At which biaxial strain in the (001) plane does the mean nearest-neighbour distance of SiSn (Cm) reach 2.5221 Å, within 0.0010 Å? Answered by PET-OMat-S calculations in UPET. Only -1.5, -1, -0.5 and 0 % are available as settings.

Beginning at 0 %: 2.5286 Å. The result so far is too high, and stretching a crystal usually moves its atoms apart. -0.5 % is therefore next and gives 2.5216 Å. This lies within tolerance. No further runs are needed.